### Searching crystals that contain indium for a given band gap

The question is which of these 12 crystals that contain indium has a band gap of 0.57 eV, within 0.10 eV. The band gap is calculated with HSE06@PBE in GPAW, one candidate at a time. The crystal structures were relaxed with PBE beforehand, and these calculations use those geometries. For each candidate the mean atomic mass is already available, as listed here.

| candidate | structure | mean atomic mass (u) |
|---|---|---|
| Al3InN4 | P3m1 | 31.5 |
| In3BiO6 | R3 | 64.9 |
| Al2Ga2InSb4As | Cm | 87.0 |
| NbInPb2O6 | P4/mmm | 71.8 |
| Zn2Al2GaInO8 | C2/m | 35.5 |
| ZnIn4HgS8 | F-43m | 70.1 |
| InGe2SbTe5 | Cm | 113.3 |
| In2Ge2O7 | C2/m | 44.3 |
| InAlN2 | Pmc2_1 | 42.5 |
| GaIn2P3 | I-4m2 | 65.4 |
| AlGa3In2As3P3 | P1 | 65.3 |
| Hf2In2O7 | C2/m | 63.5 |

In earlier results for crystals that contain indium, the mean atomic mass and the band gap mostly move in opposite directions. A higher mean atomic mass therefore points to a smaller band gap, and that guides the choice.

The first candidate is In2Ge2O7, with a band gap of 3.44 eV.

That is too high, so the next pick has a higher mean atomic mass: Al2Ga2InSb4As, with 87.0 u. It gives 0.61 eV.

The value is acceptably close to 0.57 eV, which makes this crystal the answer.